Screening crystals of space group P4/nmm by elastic constant C13

Using PBEsol in the unnamed plane-wave code, we search 8 crystals of space group P4/nmm for one with an elastic constant C13 of 170 GPa, allowing a deviation of 4 GPa. Candidates are calculated one at a time.

The mean nearest-neighbour distance of each candidate is known from earlier calculations and is listed below.

```
candidate  mean nearest-neighbour distance (Å)
ThSbTe                                  3.1816
ThSbS                                   2.8593
Ta2Ni3                                  2.5666
BaGa2                                   2.9191
ThSbSe                                  2.9950
TiRuGe                                  2.5796
NaZnP                                   2.6382
LaMnAs                                  2.6132
```

Among crystals of space group P4/nmm, earlier results suggest that the elastic constant C13 is mostly lower when the mean nearest-neighbour distance is larger. The search makes use of this trend. A first calculation for ThSbSe gives 50 GPa. That is too low. Moving to a smaller mean nearest-neighbour distance, we take TiRuGe, whose mean nearest-neighbour distance is 2.5796 Å. Its result is 120 GPa. Since the result is below the target, we look for a smaller mean nearest-neighbour distance. Ta2Ni3, at 2.5666 Å, gives 168 GPa. That is close enough to 170 GPa, and the search among the crystals is complete.